## Selecting among crystals that contain oxygen by band gap

The aim is to find, among 12 crystals that contain oxygen, a crystal whose band gap comes to 2.90 eV within 0.10 eV. The band gap of one candidate at a time is calculated with PBEsol+D3(BJ) in VASP. The calculations start from crystal structures that had previously been relaxed with r2SCAN.

Before any calculation of the target property, the mean atomic mass of every candidate was already available, as listed below.

| candidate | mean atomic mass (u) |
|---|---|
| SiGeSn2O8 (P1) | 38.8 |
| GeSnO4 (Pc) | 42.6 |
| RbBrO3 (R3m) | 42.7 |
| AgBiO3 (R-3) | 73.0 |
| BaCaSn2O6 (P4/mmm) | 51.1 |
| SnSiO4 (Pc) | 35.1 |
| Ba3SrCu4O8 (Cm) | 55.1 |
| BaSn2PbO6 (P4/mmm) | 67.8 |
| KBrO3 (R3m) | 33.4 |
| GaInCdO4 (R3m) | 51.6 |
| CsK3Tl4O4 (P1) | 94.3 |
| BaCu2O2 (I4_1/amd) | 59.3 |

The choice of candidates followed a trend seen in earlier results for crystals that contain oxygen, where a higher mean atomic mass mostly comes with a smaller band gap. A first calculation, for BaCu2O2, returns 1.30 eV. Since the value lies below the target, the search moves to a lower mean atomic mass and takes SiGeSn2O8 (38.8 u), which yields 2.77 eV. A straight line through the last two results puts the target at a mean atomic mass of about 37.0 u. Of the candidates left, SnSiO4 comes closest, with 35.1 u, and gives 2.87 eV. With this the search ended, since this crystal meets the target of 2.90 eV, after three runs in total.